Our aim is a crystal with an ionisation energy of 4.894 eV, within 0.040 eV, among 11 films that contain aluminium. We calculate candidates one after the other with PBEsol in CP2K 2026.2. These calculations start from structures that we relax beforehand with r2SCAN. For each candidate, the band gap is already known from earlier calculations:

```
candidate	crystal structure	film	band gap (eV)
Li5AlO4(010)	Pmmn	6.4 Å	3.2
Al2InSb3(100)	I-4m2	11.1 Å	0.5
AlAs(11-20)	wurtzite	10.0 Å	1.6
AlGa4Sb2As3(11-20)	R3m	4.1 Å	1.4
Al4GaSb5(100)	Imm2	4.4 Å	1.4
NbAlO4(001)	C2/m	18.5 Å	3.2
AlGaAsN(11-20)	R3m	5.4 Å	0.3
LaAlO3(11-20)	R-3c	5.4 Å	3.7
Al2Se3(010)	Cc	6.7 Å	2.0
Al2SbAs(11-20)	P3m1	6.3 Å	0.6
AlInCu2O4(10-10)	P-3m1	8.0 Å	0.2
```

The search relies on earlier results for films that contain aluminium, in which a larger band gap mostly comes with a higher ionisation energy. We start with Al2SbAs(11-20), which gives 5.056 eV. The result is too high, so we move to a crystal with a smaller band gap: AlGaAsN(11-20), with 0.3 eV. It gives 5.044 eV. To bring the value down, we take AlInCu2O4(10-10), a crystal with a smaller band gap of 0.2 eV. The result is 4.883 eV. With this result the crystal matches 4.894 eV, and the search stops after three runs.